Among 13 crystals of two elements, we look for a maximum zone-centre phonon frequency without LO shift of 227.6 cm⁻¹, within 30.0 cm⁻¹, and run vdW-DF3-opt2 in Quantum ESPRESSO on one candidate at a time.

Each candidate comes with a known mean atomic mass, listed below.

| candidate | mean atomic mass (u) |
|---|---|
| VGa (Cmcm) | 60.33 |
| SiSe2 (CdI2 type) | 62.01 |
| MgB2 (P6/mmm) | 15.31 |
| NiPt (CsCl type) | 126.89 |
| NbAs (I4_1md) | 83.91 |
| BN (Fmm2) | 12.41 |
| AlB2 (P6/mmm) | 16.20 |
| TiS2 (rutile) | 37.33 |
| Y4O (Pm-3m) | 74.32 |
| AlRu (CsCl type) | 64.03 |
| La4O (Pm-3m) | 114.33 |
| SiS2 (CdI2 type) | 30.74 |
| InSe (P-6m2) | 96.90 |

Earlier results for crystals of two elements show that those with a higher mean atomic mass mostly have a lower maximum zone-centre phonon frequency without LO shift. This guides the choice of candidates. We begin with SiSe2, which gives 455.3 cm⁻¹. Too high. The next candidate, NbAs, has a higher mean atomic mass (83.91 u) and yields 265.7 cm⁻¹. From a linear estimate, the target lies at a mean atomic mass of about 88.31 u. Among the candidates left, InSe is closest with 96.90 u, giving 218.9 cm⁻¹. This crystal is the one the search looks for, so it ends here.